**Finding the biaxial strain in the (11-20) plane that gives SiC (P6_3mc) a desired maximum zone-centre phonon frequency without LO shift**

Using the unnamed code with PBEsol, we looked for the biaxial strain in the (11-20) plane at which SiC (P6_3mc) attains a maximum zone-centre phonon frequency without LO shift of 893.22 cm⁻¹, accepting results within 3.00 cm⁻¹. Runs are available at 0, +1, +2 and +3 % and at no other settings.

The first run, at +1 %, gives 912.27 cm⁻¹.

This is too high. We needed a second point to see which direction helps and chose +3 %, which gives 869.88 cm⁻¹.

Following a straight line through the two most recent runs, we expect the target around +1.9 %. At +2 %, the nearest available setting, we obtain 891.13 cm⁻¹.

This is within the tolerance of the target value, so the search ends here after three runs.